You want to know which of 8 crystals that contain iron comes to a density of states near the Fermi level of 1.8 states/eV per atom, give or take 0.1 states/eV per atom. I work through them one at a time with WC in Quantum ESPRESSO. For the structures, I rely on relaxations done with PBEsol before the present calculations. For each candidate, the mean atomic mass is already known. The table gives it.

```
candidate           mean atomic mass (u)
FeCoPt2 (Pmmm)                       126
FeCuTeSe (R3m)                        81
Fe6NiPt (P4/mmm)                      74
LaFeO3 (R-3c)                         49
FePt (P4/mmm)                        125
KFe2As2 (I4/mmm)                      60
Sc3FeC4 (Immm)                        30
Fe3Ni (Cu3Au type)                    57
```

For crystals that contain iron, earlier results show the mean atomic mass and the density of states near the Fermi level mostly rising together. I use this to pick the next candidate. The first candidate is Fe3Ni, with a density of states near the Fermi level of 1.4 states/eV per atom. The result falls short, so a crystal with a higher mean atomic mass comes next. For Fe6NiPt (74 u) I get 0.9 states/eV per atom. The result for Fe6NiPt moves away from the target, against the rule of thumb, so the mean atomic mass is not all that counts. Since the result lies below the target, I pick FeCoPt2, whose mean atomic mass is higher at 126 u. It gives 1.8 states/eV per atom. It falls within the tolerance, so this crystal is the one, found after three runs.